Using PBE in SIESTA 5.4.2, we will search for the share of Sr replaced by Mg at which the lattice parameter a of SrO (rock salt) comes to 4.790 Å, allowing a deviation of 0.050 Å. Before you choose, check which settings are available. The calculations exist only for 0, 25, 50, 75 and 100 %.

The first calculation, at 0 %, gives 5.204 Å. The first run already used a setting at the end of the range, and its value came out too high. That leaves only the settings on one side of it, so the next run uses 50 %. It gives 4.876 Å. We are moving the right way but have not arrived. A run further on, at 100 %, gives 4.281 Å. The target lies between the results at 50 % and 100 %, so the next run is at 75 %, between the two. It gives 4.633 Å. At the end we have to accept that no setting fits. The target, 4.790 Å, falls between the results for the neighbouring settings 50 % and 75 %, and neither is within the tolerance. Closest is 50 %, at 4.876 Å. If we join the two results with a straight line, it crosses the target at about 59 %.